**A target minimum direct gap: choosing among crystals that contain carbon**

The task: among 14 crystals that contain carbon, find one with a minimum direct gap of 2.45 eV, within 0.20 eV. Each candidate takes an SCAN calculation in VASP, run one after another. The mean atomic mass of every candidate is already known:

```
candidate	mean atomic mass (u)
TiC (zinc blende)	29.9
TiSiC2 (P3m1)	25.0
SiC (wurtzite)	20.0
MgBeC4 (Cmmm)	13.6
Si3GeSnC3 (C2)	39.0
CaCN2 (R-3m)	20.0
SiC (P-6m2)	20.0
Al4C3 (R-3m)	20.6
Si13C (R3)	26.9
NaCNO (R3m)	16.3
HfSiC2 (P3m1)	57.6
K2PtC2 (P-3m1)	59.5
Si4GeC5 (P3m1)	24.5
MgCO3 (R-3c)	16.9
```

Earlier results show a rule for crystals that contain carbon: if the mean atomic mass is higher, the minimum direct gap is mostly smaller. The choice follows this rule.

We start with SiC (wurtzite). Its minimum direct gap comes out as 4.49 eV. To come down, we choose Si3GeSnC3, whose mean atomic mass is higher, at 39.0 u. Its result is 0.65 eV. From the last two results, a linear estimate gives a mean atomic mass of about 30.1 u. We take TiC, the nearest remaining crystal at 29.9 u, and get 0.67 eV. That is too low, so the next crystal should have a lower mean atomic mass: Al4C3, with 20.6 u. It gives 2.34 eV. This crystal meets the target within the tolerance, and the search ends after four runs.